Task: find the strain along a shortest lattice vector under uniaxial stress at which the ionisation energy of CdF2 (single layer) reaches 10.382 eV, within 0.005 eV. Calculations use HSEsol in VASP 6.6.1. Structures were not relaxed in these runs. They had been relaxed earlier with PBE. Results can be obtained only for 0, +0.8, +1.6 and +3.2 %.

We begin at 0 % and get 10.403 eV.

Too high on the first run, which used an end setting. The remaining settings all lie on one side. Next: +1.6 %. Result: 10.354 eV.

The last two points, joined by a straight line, hit the target near +0.69 %. Next run: +0.8 %. Result: 10.380 eV.

The result is close enough to 10.382 eV. The search ends here, after three runs.

The table gives every run described above, in order of execution.

| strain (%) | ionisation energy (eV) |
|---|---|
| 0 | 10.403 |
| 1.6 | 10.354 |
| 0.8 | 10.380 |